Tuning the volume per atom of YSc2InO6 (R3) by biaxial strain in the (0001) plane

The aim is to determine at which biaxial strain in the (0001) plane the volume per atom of YSc2InO6 (R3) reaches 12.645 Å³, within 0.010 Å³. This is addressed with calculations at the r2SCAN level in VASP 6.6.1. Calculations are available only at 0, +0.5, +1 and +1.5 %.

A first calculation at +0.5 % yields 12.709 Å³. So far the result is too high. It is known that stretching a crystal usually gives it more volume. The search therefore moves to 0 %, and the result there is 12.646 Å³. The result meets the target of 12.645 Å³ within the tolerance, so the search stops after two runs.